At what share of Al replaced by Ga does the volume per atom of AlCdSbTe (R3m) come to 32.015 Å³, to within 0.004 Å³? I looked for it with PET-MAD-S 1.6, run in UPET. The runs are limited to 0, 33.3, 66.7 and 100 %.

I started at 33.3 %. That gives 32.059 Å³.
This is too high. I needed a second point to see the direction. At 66.7 % I get 32.031 Å³.
A linear estimate through the last two runs points to about 86 %. 100 % is the nearest setting available, and it gives 32.015 Å³.
This is close enough to 32.015 Å³. The search ends after three runs.